## Searching crystals of two elements for a crystal with the density I need

The aim is to find, among 11 crystals of two elements, a crystal whose density is 9.76 g/cm³ to within 0.30 g/cm³. Each candidate is calculated in turn with MEAM using LAMMPS. The mean atomic mass, known beforehand for all candidates, is given in the table below.

| candidate | structure | mean atomic mass (u) |
|---|---|---|
| NiCu3 | Cu3Au type | 62 |
| CoPd | NiAs type | 83 |
| Fe3Co | Cmmm | 57 |
| Ni2Pt | P-3m1 | 104 |
| SiC | Pmm2 | 20 |
| Fe2Co3 | I4/mmm | 58 |
| CoCu | P3m1 | 61 |
| V3Co | Pm-3n | 53 |
| YMg2 | P6_3/mmc | 46 |
| FeCo | Cmm2 | 57 |
| Ni3Pd | Pmmn | 71 |

Among crystals of two elements, earlier results indicate that a higher mean atomic mass usually goes with a higher density. That trend is used to guide the search.

For the first candidate, YMg2, the calculated density is 2.98 g/cm³. Being too low, this calls for a candidate with a mean atomic mass that is higher. CoPd, at 83 u, gives 10.43 g/cm³. The last two results, joined by a straight line, suggest a mean atomic mass of about 80 u. That makes Ni3Pd the next choice, with 71 u, and it returns 9.71 g/cm³. Since this meets the target value 9.76 g/cm³, the search is finished.